The question was at which strain along [111] under uniaxial stress the volume per atom of AcH2 (fluorite) reached 17.20 Å³, within 0.01 Å³. We answered it with r2SCAN calculations in the unnamed code. Runs were possible only at -2.25, -1.5, -0.75 and 0 %.

The search began at 0 %, which gave 17.28 Å³. Stretching a crystal usually gives it more volume. The value so far was too high, so this fixed the side to search. We ran -1.5 % and obtained 17.11 Å³. A straight line through the last two runs reached the target at about -0.71 %. The nearest available setting was -0.75 %. It gave 17.20 Å³. That fell within the tolerance. No further run was needed.

The runs were as follows, in order.

\begin{tabular}{lr}
\hline
strain (\%) & volume per atom (Å³) \\
\hline
0 & 17.28 \\
-1.5 & 17.11 \\
-0.75 & 17.20 \\
\hline
\end{tabular}